This entry seeks the pressure at which Ni2Pd7Sn2Sb (P-3m1) has a volume per atom of 14.599 Å³. A deviation of 0.050 Å³ is accepted. The runs use r2SCAN in VASP. Runs are available only at the following settings: 0, 4, 8 and 12 GPa.

The first run, at 0 GPa, gives 15.499 Å³. The result up to now is too high. The relevant fact is that pressure lowers the volume per atom. This points toward 8 GPa. At 8 GPa the value is 14.851 Å³. By a linear estimate, the target lies near 11.1 GPa. The next run uses 12 GPa, which is nearest. It gives 14.582 Å³. The tolerance is met. The search is complete after three runs.